**Target strain normal to the plane for Ga2CdO4 (spinel) through adjustment of the biaxial strain in the (001) plane**

Using MACE-MPA-0 in MACE, we look for the biaxial strain in the (001) plane at which the strain normal to the plane of Ga2CdO4 (spinel) equals 0.720 % to within 0.100 %. We can run the calculation at -1, -0.5, +0.5 and +1 %, and at no other setting.

The search begins at -1 %, with a result of 1.479 %.
The result so far is too high, and a crystal that is stretched in a plane usually gets thinner across it. On that basis the search continues with +0.5 %, which returns -0.714 %.
From the last two runs, a linear estimate gives about -0.48 %. At -0.5 %, the nearest available setting, the result is 0.732 %.
This is within the tolerance, so the search ends here.